Question: which of 12 crystals that contain titanium has a longitudinal speed of sound of 5.25 km/s, within 0.20 km/s? The longitudinal speed of sound is calculated with PET-OMat-S in UPET 0.3.1, one candidate at a time.

Each candidate is listed with its mean atomic mass, which is already known.

| candidate | structure | mean atomic mass (u) |
|---|---|---|
| Ti2MoCN2 | P3m1 | 39 |
| TiTaW2 | Cmm2 | 149 |
| Ti3AlCoNiRh2 | Amm2 | 62 |
| TiNiGePb | Pmn2_1 | 97 |
| ZrTiWC2 | R3m | 69 |
| Hf2TiNb2C2N3 | Imm2 | 66 |
| TiAl2Cu | R3m | 41 |
| TiTaAl9W | Fmm2 | 55 |
| Ti2Al2Cu3Ag | Pm | 56 |
| TiNb2CN2 | Amm2 | 46 |
| Ti4V2CN | P-3m1 | 40 |
| TiAl6Mo | C2/m | 38 |

For crystals that contain titanium, earlier results indicate that the longitudinal speed of sound is mostly lower when the mean atomic mass is higher. This is used to select candidates. TiNiGePb is taken first. Result: 3.48 km/s. Too low. Moving to a lower mean atomic mass, Ti2Al2Cu3Ag (56 u) is calculated next and gives 5.22 km/s. This crystal satisfies the tolerance for the target value 5.25 km/s, which ends the search after two runs.